Problem: at which biaxial strain in the (001) plane does the mean nearest-neighbour distance of B2AsN (P-4m2) reach 1.7763 Å, within 0.0008 Å? We answer this with calculations using SG4 in VASP 6.6.1. Runs are possible only at the settings 0, +0.5, +1 and +1.5 %.

We begin at 0 %. The result is 1.7657 Å. We have a value that is too low. It is known that stretching a crystal usually moves its atoms apart. That points the search toward +1 %. With +1 % we obtain 1.7765 Å. The value matches the target within the tolerance. The search is complete after two runs. A finer estimate by interpolation puts exactly 1.7763 Å at about +0.981 %.